Matching a desired maximum instantaneous d-shell moment within a set of elemental crystals

Here we search 10 elemental crystals for one with a maximum instantaneous d-shell moment of 1.85 μB, accepting a deviation of 0.05 μB. The calculations, made one candidate at a time, use PBEsol+DMFT in w2dynamics. All structures had been relaxed beforehand, using PBEsol. DMFT describes the paramagnet at 600 K. We start from earlier calculations, which provide the maximum lasting d-shell moment of each candidate. The following table summarizes them.

<table>
<tr><th>candidate</th><th>structure</th><th>max. lasting moment of a d shell (μB)</th></tr>
<tr><td>Ni</td><td>fcc</td><td>0.314</td></tr>
<tr><td>Pd</td><td>hcp</td><td>0.137</td></tr>
<tr><td>Fe</td><td>fcc</td><td>0.595</td></tr>
<tr><td>Co</td><td>hcp</td><td>0.633</td></tr>
<tr><td>Co</td><td>fcc</td><td>0.610</td></tr>
<tr><td>Ni</td><td>hcp</td><td>0.325</td></tr>
<tr><td>Fe</td><td>bcc</td><td>1.630</td></tr>
<tr><td>Mn</td><td>bcc</td><td>1.011</td></tr>
<tr><td>Ni</td><td>R-3m</td><td>0.325</td></tr>
<tr><td>Mo</td><td>fcc</td><td>0.099</td></tr>
</table>

For elemental crystals, earlier results suggest a simple rule: where the maximum lasting d-shell moment is larger, the maximum instantaneous d-shell moment is mostly larger as well. We let this rule guide the search.

To begin with, we calculate Ni (fcc) and find a maximum instantaneous d-shell moment of 1.04 μB. We are below the target, so we look for a larger maximum lasting d-shell moment. The choice falls on Mn, with 1.011 μB, which gives 2.20 μB. From a straight line through the last two results we estimate a maximum lasting d-shell moment of about 0.801 μB. The best match among the remaining crystals is Co (hcp) (0.633 μB), for which we find 1.58 μB. After three runs, the search can be brought to a close. The results so far, read together with the guiding rule, place the maximum lasting d-shell moment of the wanted crystal between 0.633 μB and 1.011 μB. None of the candidates not yet tried lies in this interval. The nearest value obtained was that of Co (hcp), at 1.58 μB.